## Biaxial strain in the (11-20) plane required for a target maximum zone-centre phonon frequency without LO shift in LaAlO3 (R-3c)

The target is a maximum zone-centre phonon frequency without LO shift of 726.16 cm⁻¹ for LaAlO3 (R-3c), within 3.00 cm⁻¹, and the setting to be found is the biaxial strain in the (11-20) plane. All runs use LDA in VASP. The available settings are limited to 0, +1, +2 and +3 %, and no runs are possible between or beyond them.

The search begins at +1 %. The result is 762.72 cm⁻¹. Since the result is too high and the direction is not known from a single run, we try 0 %. This gives 778.26 cm⁻¹. A straight line through the last two runs reaches the target at about +3.4 %. The nearest available setting is +3 %, which gives 727.44 cm⁻¹. With this result inside the tolerance, the search for 726.16 cm⁻¹ is complete after three runs.